Screening crystals that contain hafnium by density of states near the Fermi level

Which of 8 crystals that contain hafnium has a density of states near the Fermi level of 0.21 states/eV per atom, within 0.01 states/eV per atom? The density of states near the Fermi level is calculated with LDA in Quantum ESPRESSO, one candidate at a time. The geometries used here were relaxed with r2SCAN+D3(BJ) in an earlier step. Known mean atomic masses of the candidates:

| candidate | mean atomic mass (u) |
|---|---|
| Hf3Te2 (I4/mmm) | 158 |
| HfMoS4 (P-6m2) | 67 |
| HfZnGa2O6 (P-6m2) | 48 |
| HfTe2 (R-3m) | 145 |
| HfWTe2Se2 (P-6m2) | 129 |
| HfTeSe (C2/m) | 128 |
| ZrHfSnTe6 (P3m1) | 128 |
| HfWSe2S2 (P3m1) | 97 |

Earlier results for crystals that contain hafnium show that a higher mean atomic mass mostly goes with a higher density of states near the Fermi level. This guides the choice. The first candidate is Hf3Te2, with a density of states near the Fermi level of 0.50 states/eV per atom. Too high, so the search moves to a lower mean atomic mass and takes HfMoS4 (67 u), which yields 0.21 states/eV per atom. That matches the target of 0.21 states/eV per atom, so this is the crystal sought. The search ends after two runs.